The search covers 10 crystals that contain nitrogen. Sought: an effective electron mass of 0.565 mₑ within 0.010 mₑ, calculated with revPBE in VASP 6.6.1, one candidate per run.

Known band gap per candidate, taken from previous calculations:

| candidate | structure | band gap (eV) |
|---|---|---|
| YSc2InN4 | I4/mmm | 0.75 |
| AlBAsN | R3m | 0.40 |
| Sc2AlN3 | I4/mmm | 0.36 |
| AlB2N3 | I-4m2 | 3.25 |
| ZrSi3Ge2N8 | R-3m | 0.71 |
| YSc2AlN4 | I4/mmm | 0.46 |
| YSc2GaN4 | I4/mmm | 0.60 |
| Zr3Si3N8 | R-3m | 1.11 |
| Zr2Si3GeN8 | R-3m | 2.20 |
| InBN2 | P3m1 | 0.74 |

For crystals that contain nitrogen, band gap and effective electron mass have mostly risen together in earlier results: a larger band gap, a larger effective electron mass. Candidates are picked accordingly. The first candidate, YSc2AlN4, gives 0.272 mₑ. A larger band gap should raise the result. Candidate Zr2Si3GeN8 (2.20 eV) gives 0.558 mₑ. This crystal is the one sought. Search complete.